Screening crystals that contain bismuth for a target formation energy

The goal is a formation energy of -2.048 eV/atom, within 0.100 eV/atom, among 11 crystals that contain bismuth. The candidates are calculated one by one with PBEsol in VASP 6.6.1. We start from the volume per atom of each candidate, which earlier calculations provide, as shown in the following table.

```
candidate	structure	volume per atom (Å³)
WBi2	I4/mcm	23.37
KTi2BiO6	Amm2	12.15
Bi7As	R3m	33.31
Lu2BiAs	R-3m	25.28
Bi2TeO6	R-3	15.49
Li6BiSbO8	P2	9.86
CaAlPbBiO6	F-43m	12.41
ScMn2BiO6	R3	11.35
In2BiSbS4	C2/m	24.25
Ba2TaBiO6	R-3	15.67
TaBi2SbO8	P2/c	15.73
```

For crystals that contain bismuth, earlier results suggest that the volume per atom and the formation energy mostly rise together, so those with a larger volume per atom tend to have a higher formation energy. This guides the choice.

Starting with TaBi2SbO8, the formation energy is -1.701 eV/atom. That is too high, so a crystal with a smaller volume per atom is next: CaAlPbBiO6, whose volume per atom is 12.41 Å³. It gives -1.875 eV/atom. The target lies below this value. The next crystal should have a smaller volume per atom, and ScMn2BiO6, at 11.35 Å³, is chosen. Its result is -2.048 eV/atom. That matches the target of -2.048 eV/atom closely enough, and this crystal is the one the search was after.